WS2 (single layer): reaching a target minimum direct gap by varying the biaxial strain in its plane

For WS2 (single layer), the task is to find the biaxial strain in its plane at which the minimum direct gap comes to 1.76 eV, give or take 0.01 eV. The runs were done with PBE in CP2K. Since the calculations can only be done at 0, +0.5, +1 and +2 %, the question really comes down to which of these settings gets closest.

Starting at +2 %, the value is 1.58 eV.

Starting at an extreme setting has a useful consequence here: the value was too low, so every remaining candidate lies on the same side. The next run used +1 % and returned 1.70 eV.

A straight line through the last two runs reaches the target at about +0.50 %. The nearest setting available is +0.5 %, which gives 1.76 eV.

This is close enough to the target of 1.76 eV, and the search ends after three runs.